**Finding a target band gap among crystals of space group F-43m**

Among 9 crystals of space group F-43m, which one comes to a band gap of 3.85 eV, within 0.20 eV? To find out, rSCAN calculations are run in VASP, one crystal at a time. These values rest on structures relaxed earlier with PBEsol.

For every candidate the mean atomic mass is known in advance. It is given in the table below.

| candidate | mean atomic mass (u) |
|---|---|
| CaZrSnPbO6 | 55.32 |
| CsRbPbCl6 | 70.92 |
| SiCO4 | 17.35 |
| NiAg2Sn | 98.29 |
| CsRbSnCl6 | 61.09 |
| LiMgIn2 | 65.22 |
| BaZrPt4 | 168.15 |
| CsRbZrCl6 | 58.03 |
| ScZrPt4 | 152.75 |

Among crystals of space group F-43m, a higher mean atomic mass has mostly gone with a smaller band gap in earlier results. The search uses this to pick candidates. The search begins with LiMgIn2, whose band gap is 0.00 eV. That is below the target, so the next candidate has a lower mean atomic mass: SiCO4, at 17.35 u. It gives 6.26 eV. Since the value lies above the target, we take CsRbSnCl6, whose mean atomic mass is higher at 61.09 u. Its result is 3.06 eV. Through the last two results a straight line suggests a mean atomic mass near 50.29 u. CaZrSnPbO6, at 55.32 u, is the nearest of the remaining candidates and gives 3.78 eV. The result is within the tolerance. This is the crystal we were searching for.